# Minimum direct gap as a selection criterion within crystals of space group Pm

The question here is which of 10 crystals of space group Pm has a minimum direct gap of 2.13 eV, within 0.10 eV. The minimum direct gap was calculated with HSE06@PBE in GPAW, for one candidate at a time. Before these calculations, the structures were relaxed with a different method, r2SCAN.

Before the search, the mean atomic mass of each candidate was already available. It is listed below.

| candidate | mean atomic mass (u) |
|---|---|
| La2Lu2N3F3 | 72.7 |
| Zn7HgTe8 | 104.9 |
| ZrZnAl2N4 | 33.3 |
| Si5GeN8 | 23.2 |
| Zn6TeSe3S2 | 68.4 |
| Ge2SiN4 | 32.8 |
| Zn3HgS4 | 65.6 |
| La2Y2N3F3 | 55.5 |
| Mg3Zn2Cd3Se8 | 73.3 |
| MgZnO2 | 30.4 |

Earlier results for crystals of space group Pm show that those with a higher mean atomic mass mostly have a smaller minimum direct gap. We use this to guide the choice of candidates.

We started with Si5GeN8, which gives 5.83 eV. Too high a value calls for a higher mean atomic mass. The next candidate is Zn7HgTe8, at 104.9 u, and it gives 1.63 eV. The value lies below the target. A crystal with a lower mean atomic mass is therefore next: Mg3Zn2Cd3Se8, whose mean atomic mass is 73.3 u. It gives 2.12 eV. With this result, the crystal is identified after three runs.